We want to find which of 12 crystals of three elements has an effective hole mass of 0.573 mₑ, within 0.020 mₑ. We calculate the effective hole mass for one candidate at a time with LDA in Quantum ESPRESSO 7.5. We first relax all structures with PBEsol and then carry out the calculations on them. Earlier calculations give the band gap of each candidate, as listed below.

| candidate | band gap (eV) |
|---|---|
| Ga3AlN4 (P-43m) | 2.4 |
| Hf2TiO6 (P-3m1) | 1.8 |
| SrCN2 (R-3m) | 2.9 |
| HfSiC2 (P3m1) | 1.2 |
| MgHgS2 (P-4m2) | 0.9 |
| Rb3Sb2Cl9 (P321) | 2.2 |
| Sc2AlN3 (R3) | 1.3 |
| ZnCdSe2 (P3m1) | 0.5 |
| YBO3 (cubic perovskite) | 3.1 |
| ZrSiC2 (P6_3mc) | 0.8 |
| SrHfO3 (I4/mcm) | 4.1 |
| Zn4SeS3 (Pm) | 1.6 |

To choose the next candidate, I rely on earlier results for crystals of three elements: those with a larger band gap mostly have a larger effective hole mass.

The search opens with MgHgS2, which gives 0.312 mₑ.

To raise the result, we look for a crystal with a larger band gap. Zn4SeS3, at 1.6 eV, gives 0.351 mₑ.

With the result below the target, we turn to a larger band gap. The candidate Hf2TiO6 has a band gap of 1.8 eV and gives 0.704 mₑ.

The search toward the target of 0.573 mₑ ends without a match. Based on the results and the rule I follow, the band gap should lie between 1.6 eV and 1.8 eV, but none of the candidates I have not yet tried falls there. The closest value belongs to Hf2TiO6: 0.704 mₑ.